## Screening crystals of space group P3m1 for a target bulk modulus

Target: a bulk modulus of 142 GPa within 3 GPa, among 8 crystals of space group P3m1. Each candidate is calculated in turn with PET-OMAD-S in UPET.

From previous calculations, the candidates have the following volumes per atom:

| candidate | volume per atom (Å³) |
|---|---|
| GaIn2SbAs2 | 28.422 |
| CaGaGeH | 16.930 |
| LuInN2 | 15.775 |
| NaLi5Sb2 | 20.830 |
| Cd2HgS3 | 24.924 |
| AlIn2AsP2 | 24.535 |
| Si3GeC2 | 12.977 |
| Al2In6AsP7 | 24.429 |

Previous results for crystals of space group P3m1 mostly pair a larger volume per atom with a lower bulk modulus, and candidates are chosen accordingly.

Candidate 1 is NaLi5Sb2, with a bulk modulus of 26 GPa. Since the result falls short, the next pick has a smaller volume per atom: Si3GeC2 at 12.977 Å³, yielding 141 GPa. Match found after two runs: this crystal meets 142 GPa within tolerance.